Goal: find the biaxial strain in the (100) plane at which SiGeO4 (Cmmm) has a minimum direct gap of 3.29 eV within 0.05 eV, using PBEsol calculations in VASP. At settings other than -2, -1, 0, +1 and +2 %, no runs can be done.

Starting at 0 % yields 3.04 eV. Since the value is too low and a single run cannot tell the direction, +1 % is tried next, giving 2.76 eV. Drawing a straight line through the last two points puts the target near -0.9 %, so -1 % comes next and gives 3.31 eV. The target of 3.29 eV is met within the tolerance, and the search is complete after three runs.